Target: density of K2FeCuF6 (P4/mmm) equal to 3.70 g/cm³ (tolerance 0.01 g/cm³). Varied: biaxial strain in the (100) plane. Method: PBE, Quantum ESPRESSO. The data set contains runs at -3.6, -2.4, -1.2 and 0 % and at no other settings.

Starting value: 3.54 g/cm³ at 0 %. Value so far: too low. Physically, stretching a crystal usually lowers its density. The search therefore moves to -1.2 %, with the result 3.60 g/cm³. The last two runs, joined by a straight line, give an estimate of -3.2 %. At -3.6 %, the nearest setting available, the result is 3.70 g/cm³. This value meets the target within the tolerance, and the search is finished after three runs.